Finding a crystal with a target maximum zone-centre phonon frequency without LO shift among crystals with the Heusler structure

Among 15 crystals with the Heusler structure, find one with a maximum zone-centre phonon frequency without LO shift of 431.0 cm⁻¹ (tolerance 10.0 cm⁻¹). Calculations: MACE-MPA-0 in MACE, one candidate per run.

The table gives the mean atomic mass, known beforehand for all candidates.

| candidate | mean atomic mass (u) |
|---|---|
| HfVMn2 | 84.8 |
| V2FeMo | 63.4 |
| Be2CoNi | 33.9 |
| VMn2Tl | 91.3 |
| V2RuMo | 74.7 |
| Li2TiAl | 22.2 |
| Au2PdSn | 154.8 |
| LiAl2Co | 30.0 |
| TiAlW2 | 110.6 |
| AgAuHg2 | 176.5 |
| CoAg2Bi | 120.9 |
| Cd2AgAu | 132.4 |
| InAg2Au | 131.9 |
| VAlFe2 | 47.4 |
| TiNbAl2 | 48.7 |

Going by past results for crystals with the Heusler structure, those with a higher mean atomic mass mostly show a lower maximum zone-centre phonon frequency without LO shift, and the candidate is chosen accordingly. Starting with TiAlW2: 330.1 cm⁻¹. As the value fell short of the target, V2RuMo, whose mean atomic mass is lower at 74.7 u, was calculated next and gave 251.5 cm⁻¹. That went against the rule of thumb: V2RuMo is further from the target, so more than the mean atomic mass matters. As the value fell short of the target, Li2TiAl, whose mean atomic mass is lower at 22.2 u, was calculated next and gave 435.4 cm⁻¹. It matches 431.0 cm⁻¹, which ends the search after three runs.